### Matching a required density of states near the Fermi level within a set of crystals that contain platinum

Search over 15 crystals that contain platinum for a density of states near the Fermi level of 0.582 states/eV per atom, to within 0.040 states/eV per atom. Calculations: PBEsol in VASP 6.6.1, one crystal at a time. Table of volumes per atom for the candidates, taken from earlier calculations:

```json
[
  {"candidate": "Al2CoPt (P2_1)", "volume per atom (Å³)": 13.21},
  {"candidate": "PdPt2Si (P2_1/m)", "volume per atom (Å³)": 15.76},
  {"candidate": "AlCuPt (I4mm)", "volume per atom (Å³)": 13.42},
  {"candidate": "BaCdPt (P-6m2)", "volume per atom (Å³)": 27.82},
  {"candidate": "YTaPt2 (Amm2)", "volume per atom (Å³)": 18.72},
  {"candidate": "Fe2PtSi (F-43m)", "volume per atom (Å³)": 12.31},
  {"candidate": "FeNi6Pt (Pmm2)", "volume per atom (Å³)": 11.15},
  {"candidate": "CoCu2Pt (R3m)", "volume per atom (Å³)": 12.34},
  {"candidate": "FeNi3Pt4 (P4mm)", "volume per atom (Å³)": 13.02},
  {"candidate": "InPtSn (half-Heusler)", "volume per atom (Å³)": 21.88},
  {"candidate": "Al2Pt (antifluorite)", "volume per atom (Å³)": 17.08},
  {"candidate": "FeCo6Pt (P4/mmm)", "volume per atom (Å³)": 11.17},
  {"candidate": "Pd4PtGe (P-6m2)", "volume per atom (Å³)": 14.81},
  {"candidate": "Al2NiCuPt (P3m1)", "volume per atom (Å³)": 14.28},
  {"candidate": "TaPt (CsCl type)", "volume per atom (Å³)": 16.55}
]
```

Past results for crystals that contain platinum: where the volume per atom is larger, the density of states near the Fermi level is mostly lower. Choosing candidates on that basis. Run 1: FeNi6Pt, with a density of states near the Fermi level of 1.253 states/eV per atom. Since the last result is too high, tried YTaPt2 (a larger volume per atom, 18.72 Å³) and got 0.588 states/eV per atom. This crystal meets the target of 0.582 states/eV per atom. Search ended after two runs.